To find the biaxial strain in the (100) plane at which the density of ThNi2P2 (P4/nmm) comes to 8.87 g/cm³ within 0.01 g/cm³, we ran SevenNet-l3i5 calculations in SevenNet. The possible settings were 0, +0.75, +1.5 and +2.25 %, and runs were restricted to these.

We started at 0 %, which gave 9.00 g/cm³.

Because stretching a crystal usually lowers its density and the last result was too high, the next setting followed directly: +0.75 %. Its run gave 8.93 g/cm³.

The last two runs, joined by a straight line, pointed to about +1.39 %. The next run was at +1.5 %, the nearest available setting, and gave 8.87 g/cm³.

With that, the target was met and the search was closed.